## BiTeCl (P6_3mc): band gap as controlled by number of layers

Target: a band gap of 0.95 eV ± 0.09 eV for BiTeCl (P6_3mc). The setting varied is number of layers, and each run is an LDA calculation in GPAW. Structures were taken as relaxed with PBE+D3(BJ) prior to the calculations reported here. The available settings are limited to 1, 2, 3 and 4 layers.

At 1 layer, the starting point, the result is 1.72 eV. The first run used a setting at one end of the available range, and its value was too high. Only settings on one side therefore remain, and the next is 3 layers, which gives 0.25 eV. With 1 layer and 3 layers on either side of the target, 2 layers is chosen in between, yielding 0.98 eV. The result falls within the tolerance, which completes the search.